## Which of the crystals of space group I4mm has the wanted density of states near the Fermi level

Calculations with RPBE in Quantum ESPRESSO are used to search 10 crystals of space group I4mm. The target is a density of states near the Fermi level of 0.503 states/eV per atom, with a tolerance of 0.010 states/eV per atom. One candidate is calculated at a time. The structures used here come from an earlier relaxation with PBEsol. The mean atomic mass requires no new calculation. The table shows it for every candidate.

```json
[
  {"candidate": "AlFeMo", "mean atomic mass (u)": 60},
  {"candidate": "Ti2Ta2VN5", "mean atomic mass (u)": 58},
  {"candidate": "NbW2Si5Ge", "mean atomic mass (u)": 75},
  {"candidate": "Hf2Ti2VN5", "mean atomic mass (u)": 57},
  {"candidate": "Ti2VW2N5", "mean atomic mass (u)": 58},
  {"candidate": "TiW2Si5Ge", "mean atomic mass (u)": 70},
  {"candidate": "W2MoSi5Ge", "mean atomic mass (u)": 75},
  {"candidate": "Ti2Nb2VN5", "mean atomic mass (u)": 40},
  {"candidate": "TiNbSn2O6", "mean atomic mass (u)": 47},
  {"candidate": "Ti2VMo2N5", "mean atomic mass (u)": 41}
]
```

Earlier results for crystals of space group I4mm show a pattern. Those with a higher mean atomic mass mostly have a lower density of states near the Fermi level. This guides the choice of candidates. A first calculation, for TiW2Si5Ge, gives a density of states near the Fermi level of 0.234 states/eV per atom. Too low. We move to a lower mean atomic mass and select Hf2Ti2VN5, with 57 u. There the value is 0.494 states/eV per atom. This crystal meets the requirement, and the search ends.